### Search over strain along [11-20] under uniaxial stress for a chosen mean nearest-neighbour distance of SiC (wurtzite)

For SiC (wurtzite), the strain along [11-20] under uniaxial stress that gives a mean nearest-neighbour distance of 1.879 Å, within 0.001 Å, is sought with PBEsol calculations in VASP 6.6.1. The search is limited to runs at -2.25, -1.5, -0.75 and 0 %.

Run one: 0 %, with 1.884 Å. Because stretching a crystal usually moves its atoms apart, a value that is too high points to -1.5 %. That setting gives 1.873 Å. On a straight line through the last two points, the target lies at about -0.68 %. A run at the nearest setting, -0.75 %, gives 1.879 Å. The result lies within tolerance, and the search is complete after three runs.